For VNi3 (I4/mmm), the c-axis product of resistivity and mean free path is to be brought to 11.5 ×10⁻¹⁶ Ω m², within 0.1 ×10⁻¹⁶ Ω m², by varying the pressure. Calculations with PBE in VASP supply the values. The accessible settings are limited to 0, 4, 8 and 16 GPa.

Run one is made at 0 GPa and gives 12.2 ×10⁻¹⁶ Ω m².

A value too high at the extreme setting leaves settings on one side only. Of these, 4 GPa comes next. Its result is 12.0 ×10⁻¹⁶ Ω m².

By a linear estimate from the two most recent runs, the target lies at about 14.0 GPa. At 16 GPa, the nearest available setting, the result is 11.6 ×10⁻¹⁶ Ω m².

The target was 11.5 ×10⁻¹⁶ Ω m². This result is within the tolerance, so no further run is needed.